Calculations with Stillinger-Weber, performed with LAMMPS, are used to establish at which biaxial strain in the (0001) plane the density of ZnSe (wurtzite) comes to 5.36 g/cm³ within 0.01 g/cm³. The settings open to calculation are restricted to -1.5, -0.75, 0, +0.75 and +1.5 %.

A first calculation is made at −0.75 %, giving 5.31 g/cm³.

The value obtained so far is too low. Since stretching a crystal usually lowers its density, the next run is made at −1.5 %, which gives 5.36 g/cm³. Since this falls within the tolerance, the search is complete, two runs having been made.